# Adjusting the biaxial strain in the (001) plane to set the mean nearest-neighbour distance of CdCu2SnTe4 (I-42m)

Calculations with PBEsol in VASP were made to find at which biaxial strain in the (001) plane the mean nearest-neighbour distance of CdCu2SnTe4 (I-42m) would come to 2.613 Å, with a tolerance of 0.002 Å. No settings other than -1.2, 0, +1.2 and +2.4 % could be used for the runs.

At 0 %, the first calculation yielded 2.619 Å. The current result was too high. As stretching a crystal usually moves its atoms apart, the setting was moved to -1.2 %, where the value came out at 2.609 Å. No setting met the tolerance. The target of 2.613 Å fell between the results for the adjacent settings -1.2 % and 0 %, of which -1.2 % came closer with 2.609 Å. Linear interpolation placed the target at about -0.7 %.